### Searching over share of Cu replaced by Al for a target lattice parameter a in MgCu5S6 (Cm)

For MgCu5S6 (Cm) I wanted the share of Cu replaced by Al at which the lattice parameter a reaches 13.9648 Å, within 0.0050 Å. I searched for it with PET-MAD-S 1.6 calculations in UPET. The available settings are 0, 6.67, 10 and 20 %. No runs are possible between or beyond these values.

My first run was at 6.67 %. It gave 13.9509 Å.

The result lies below the target, but one run says nothing about the direction, so I added a run at 20 %. That gave 14.0740 Å.

Since the target falls between the runs at 6.67 % and 20 %, I chose 10 %, between the two. It gave 13.9635 Å.

Since this lies within the tolerance, no further runs were needed. The search took three runs in total.

Interpolating between the runs, I estimate that exactly 13.9648 Å would be reached at about 10.12 %.